**Going through crystals that contain indium to match a heat capacity at 300 K**

We're looking through 12 crystals that contain indium for a heat capacity at 300 K of 25.66 J/(K·mol of atoms), with a tolerance of 0.30 J/(K·mol of atoms). The heat capacity at 300 K of each candidate is calculated with PET-OMAD-S in UPET 0.3.1 as we go.

Each candidate comes with a known mean atomic mass:

\begin{tabular}{lr}
\hline
candidate & mean atomic mass (u) \\
\hline
Ga2InP3 (P3m1) & 58 \\
GaIn2N3 (I-4m2) & 57 \\
LaIn3 (Cu3Au type) & 121 \\
InRh (CsCl type) & 109 \\
InNiSb (half-Heusler) & 98 \\
GaIn3N4 (P-4m2) & 59 \\
AlGa2InP4 (I-42m) & 51 \\
MgInNi2 (Heusler) & 64 \\
In4Sb3P (P-43m) & 107 \\
InNi (P6/mmm) & 87 \\
InHO2 (Pmn2\_1) & 37 \\
In2Au (antifluorite) & 142 \\
\hline
\end{tabular}

Earlier results for crystals that contain indium show that those with a higher mean atomic mass mostly have a higher heat capacity at 300 K, so we use that to choose. First up is InNi, at 24.19 J/(K·mol of atoms). The result lies below the target. The next candidate therefore has a higher mean atomic mass, namely In4Sb3P at 107 u, and gives 23.95 J/(K·mol of atoms). Here the rule of thumb fails, since In4Sb3P ends up further from the target, so something besides the mean atomic mass plays a part. We are below the target. The next crystal, InRh, has a higher mean atomic mass (109 u) and gives 24.62 J/(K·mol of atoms). Below the target. Next is LaIn3, whose mean atomic mass is higher at 121 u, giving 25.50 J/(K·mol of atoms). This is the crystal that meets 25.66 J/(K·mol of atoms), and we stop.